### Tuning the density of Ga2O3 (R-3c) by pressure

Calculations with PBE in VASP are used to find the pressure that brings the density of Ga2O3 (R-3c) to 6.25 g/cm³, within 0.01 g/cm³. Calculations can be done at 0, 1.5, 3 and 6 GPa and at no other setting.

The search begins at 1.5 GPa, with a result of 6.21 g/cm³.
It is known that pressure raises the density. With the current value too low, the search continues at 6 GPa, which yields 6.34 g/cm³.
By a linear estimate from the last two runs, the target lies at about 2.9 GPa. The next run is at 3 GPa, the nearest available setting, and gives 6.25 g/cm³.
With this value the target of 6.25 g/cm³ is met, and no further run is needed.

The following table gives each of these runs in order of execution.

\begin{tabular}{lr}
\hline
pressure (GPa) & density (g/cm³) \\
\hline
1.5 & 6.21 \\
6 & 6.34 \\
3 & 6.25 \\
\hline
\end{tabular}